**Finding a crystal with a set bulk modulus among crystals that contain selenium**

In this section I try to find which of 11 crystals that contain selenium has a bulk modulus of 46.6 GPa to within 3.0 GPa, calculating the bulk modulus of one candidate after another with BEEF-vdW in VASP 6.6.1.

From earlier calculations, the volume per atom is available for every candidate, as shown in the following table.

| candidate | volume per atom (Å³) |
|---|---|
| Pt2SeS (P4/mmm) | 17.78 |
| TiZnCu2Se2S2 (Fmm2) | 21.35 |
| Mg2AlAgSe4 (I-42m) | 26.50 |
| BaYSe2F (P4/mmm) | 27.97 |
| Pt4Se3S (Pm-3m) | 18.40 |
| InCuSeS (Pm) | 24.14 |
| Pb2SeS3 (Fmm2) | 25.76 |
| Al4Cu2AsPSe4 (C222) | 22.53 |
| PtSe (rock salt) | 18.98 |
| InCuSeS (Pmm2) | 24.15 |
| Pt4SeS3 (Pm-3m) | 17.12 |

The choice of candidates was guided by earlier results for crystals that contain selenium, which show that those with a larger volume per atom mostly have a lower bulk modulus.

I started with Pt2SeS, and its bulk modulus comes out as 122.7 GPa. The value is above the target, so the search moves to a candidate with a larger volume per atom. This is Mg2AlAgSe4, whose volume per atom is 26.50 Å³, and it gives 46.3 GPa. That is within the tolerance, which identifies this crystal as the one being searched for.